I used PBE in CP2K 2026.2 to find which of 15 crystals of space group R-3m that contain sulfur reaches an elastic constant C11 of 115.2 GPa. The tolerance was 2.0 GPa, and each run covered one candidate.

Each candidate's mean nearest-neighbour distance is known from earlier calculations, as follows:

```
candidate  mean nearest-neighbour distance (Å)
NaSbS2                                  2.8338
Ta2CS                                   2.3038
Pb7Se3S4                                3.0365
KYS2                                    2.8760
HgPbS2                                  2.8626
Pb2SeS                                  3.0368
KAsS2                                   2.7691
YAgS2                                   2.7703
Sn2SeS                                  2.9715
Ge2SeS                                  2.7612
NaYS2                                   2.8026
LiSbS2                                  2.7370
Sn3PbS4                                 2.9467
LiGaS2                                  2.5300
LiYS2                                   2.7364
```

Among crystals of space group R-3m that contain sulfur, a larger mean nearest-neighbour distance mostly goes with a lower elastic constant C11. That is what earlier results show. It guided my choice here.

The first candidate is KAsS2. Its elastic constant C11 comes out as 89.9 GPa. The value is too low. Next came LiSbS2, with a smaller mean nearest-neighbour distance of 2.7370 Å. That gives 98.1 GPa. This falls short. LiYS2 has a smaller mean nearest-neighbour distance, 2.7364 Å, so I tried it next. It gives 115.2 GPa. That matches the target of 115.2 GPa. The search ends with this crystal, after three runs.